**Screening crystals that contain ruthenium for a chosen maximum zone-centre phonon frequency without LO shift**

Task: among 16 crystals that contain ruthenium, find one whose maximum zone-centre phonon frequency without LO shift is 236.5 cm⁻¹, within 10.0 cm⁻¹. Candidates are computed one after another. We use PBE in VASP. Earlier calculations give the mean nearest-neighbour distance of each candidate. The table lists these values.

```
candidate            mean nearest-neighbour distance (Å)
TaAlRu2 (Heusler)                                  2.677
Ru2P (antifluorite)                                2.401
RuBiO3 (R3c)                                       2.129
Co2RuSi (Heusler)                                  2.498
CoRu2W (P4/mmm)                                    2.667
NbRu3 (Cu3Au type)                                 2.752
Al4CuRu (I422)                                     2.566
FeRu2Pb (Heusler)                                  2.734
ZrRu (CsCl type)                                   2.832
CoRu2Sn (Heusler)                                  2.682
RuSb4 (P2_1/c)                                     2.679
RuSb2 (Pnnm)                                       2.649
NiPtRu2 (P4mm)                                     2.629
NaRuO2 (R-3m)                                      2.170
Ru2SiGe (P4/mmm)                                   2.587
AlNiAgRu (F-43m)                                   2.636
```

The choice rests on earlier results for crystals that contain ruthenium. There, a larger mean nearest-neighbour distance mostly comes with a lower maximum zone-centre phonon frequency without LO shift. The search begins with NbRu3. It gives 197.4 cm⁻¹. The value is too low. We choose RuSb4, whose mean nearest-neighbour distance is smaller, at 2.679 Å. It returns 191.4 cm⁻¹. The value for RuSb4 moved further from the target. The tendency with mean nearest-neighbour distance does not hold here. The search proceeds. To bring the value up, we move to Ru2SiGe, which has a smaller mean nearest-neighbour distance (2.587 Å). Its result is 268.1 cm⁻¹. A straight line through the last two results puts the target at a mean nearest-neighbour distance of about 2.625 Å. Among those left, NiPtRu2 comes nearest, at 2.629 Å. It gives 236.9 cm⁻¹. That is the crystal we wanted. The search took four runs.